This workflow looks for the pressure that brings the volume per atom of W (bcc) to 16.10 Å³, allowing a deviation of 0.02 Å³, and answers the question with RPBE calculations in SIESTA 5.4.2. Calculations are limited to a fixed set of settings, namely 0, 3, 6 and 9 GPa.

The first run, at 9 GPa, gives 15.96 Å³. It is known that pressure lowers the volume per atom. With the value so far too low, the workflow continues on the side this indicates and calculates 3 GPa, which yields 16.25 Å³. From the last two points, a linear estimate places the target at roughly 6.1 GPa. The run at 6 GPa, the closest setting on offer, returns 16.10 Å³. The value is close enough to the target, and the workflow ends the search at this point.